At what strain along [0001] under uniaxial stress does the mean nearest-neighbour distance of Ga5InAsP5 (P3m1) come to 2.3878 Å, within 0.0010 Å? Calculations with PET-MAD-S 1.6+D3(BJ) in UPET answer this. The runs are restricted to -1, 0, +1 and +2 %.

Run one, at -1 %, gives 2.3590 Å.

With the current value too low, the search moves to +1 %, because stretching a crystal usually moves its atoms apart. This setting gives 2.3777 Å.

By a straight line through the two latest runs, the target lies at about +2.1 %, so +2 % is next, giving 2.3878 Å.

As this lies within the tolerance, no further runs are needed. The search took three runs.

All runs are summarized below in the order in which they were carried out.

| strain (%) | mean nearest-neighbour distance (Å) |
|---|---|
| -1 | 2.3590 |
| 1 | 2.3777 |
| 2 | 2.3878 |